## Which of the crystals of space group P4/nmm that contain selenium has the wanted mean nearest-neighbour distance

Which of 8 crystals of space group P4/nmm that contain selenium has a mean nearest-neighbour distance of 2.7034 Å, within 0.0100 Å? The mean nearest-neighbour distance is calculated for one candidate at a time, with PBE in Quantum ESPRESSO.

Known values of the mean atomic mass for all candidates:

```
candidate  mean atomic mass (u)
WSe3                        105
LaSbSe2O                     87
CuBiSeO                      92
HfSiSe                       95
CsNaSe                       78
LaCuSeO                      74
SrAgSeF                      73
ZrSiSe                       66
```

Earlier results for crystals of space group P4/nmm that contain selenium help here. In these, the mean nearest-neighbour distance is mostly smaller when the mean atomic mass is higher. Start with LaCuSeO. The result is 2.4556 Å. The result is below the target. We pick a crystal with a lower mean atomic mass. This is ZrSiSe, at 66 u. It gives 2.7037 Å. This crystal matches the target. The search ends.